At which pressure does the minimum direct gap of Si2GeO6 (C222) reach 4.569 eV, within 0.020 eV? Calculations with PBEsol in GPAW 26.7.0 answer this. The crystal structures were relaxed beforehand with PBE. Settings other than 0, 2, 4, 6 and 8 GPa are not available.

The first run, at 0 GPa, gives 4.509 eV. The first run used an extreme setting and gave a value that is too low, which leaves settings on one side only. The next is 2 GPa, giving 4.627 eV. Between the neighbouring settings 0 GPa and 2 GPa, the results pass the target 4.569 eV without either coming within the tolerance. Setting 2 GPa comes closest, with 4.627 eV. By linear interpolation the target would be reached at about 1.0 GPa.